We look for the pressure at which the volume per atom of In2CuAg (Pmm2) equals 15.9 Å³, allowing a tolerance of 0.1 Å³. The answer comes from calculations with LDA in CP2K. The data set covers the settings 0, 4, 8 and 16 GPa and no others.

The search starts at 0 GPa, and the value there is 18.3 Å³.

Because pressure lowers the volume per atom, a result that is too high tells us which side to search on. The next run uses 8 GPa and gives 16.8 Å³.

A linear estimate from the last two results puts the target near 12.8 GPa. We run the closest available setting, 16 GPa, and obtain 15.9 Å³.

This is within the tolerance, so the search ends here.